This search runs through 14 crystals of space group I4/mmm one by one. It stops at an effective electron mass of 0.329 mₑ, within 0.020 mₑ. All calculations use r2SCAN in the unnamed plane-wave code.

Earlier calculations give the band gap of each candidate:

| candidate | band gap (eV) |
|---|---|
| Th2TeN2 | 2.035 |
| Sc3In2N5 | 0.827 |
| In2Sn3O6 | 0.405 |
| Na4LiH5 | 4.267 |
| BaO2 | 2.693 |
| CaO2 | 3.625 |
| Ba4Zr2SnPbO12 | 1.760 |
| Ba4ZrHf2PbO12 | 3.034 |
| In2Ge3O6 | 1.065 |
| Ba8As4H2O | 0.990 |
| Na4MgTe2Cl2 | 1.350 |
| Sr3Ti2O7 | 2.345 |
| Hf2Pb3O7 | 2.478 |
| Sr3Al2O6 | 2.640 |

Earlier results cover crystals of space group I4/mmm. In these, the effective electron mass is mostly larger where the band gap is larger. The search uses this as a guide. The search starts with CaO2. The result is 1.314 mₑ. Too high. Sc3In2N5, with a smaller band gap of 0.827 eV, comes next. It yields 0.343 mₑ. The result matches 0.329 mₑ. This crystal is the answer.